Selection from crystals of space group C2/m that contain molybdenum for a given formation energy

Search among 12 crystals of space group C2/m that contain molybdenum for a formation energy of -0.080 eV/atom within 0.020 eV/atom, calculating one candidate at a time with PBEsol in GPAW 26.7.0.

The table gives the volume per atom of each candidate, taken from earlier calculations.

| candidate | volume per atom (Å³) |
|---|---|
| W2MoSi4Ge2 | 13.9 |
| In6FeMo | 19.6 |
| MoP2 | 14.3 |
| Ta2Nb2Mo2C3 | 13.2 |
| TaMoSi2Ge2 | 14.6 |
| TaW2Mo2 | 15.9 |
| WMoSi4 | 13.4 |
| Al6FeMo | 14.2 |
| Ga6FeMo | 14.6 |
| W3MoSi8 | 13.4 |
| W2Mo5 | 15.4 |
| WMo3N4 | 9.8 |

The choice is guided by earlier results for crystals of space group C2/m that contain molybdenum: where the volume per atom is larger, the formation energy is mostly higher. First candidate: WMoSi4, formation energy -0.519 eV/atom. That is too low, so the next candidate has a larger volume per atom: TaW2Mo2, with 15.9 Å³. It gives -0.074 eV/atom. This crystal lies within tolerance of the target, and the search is complete.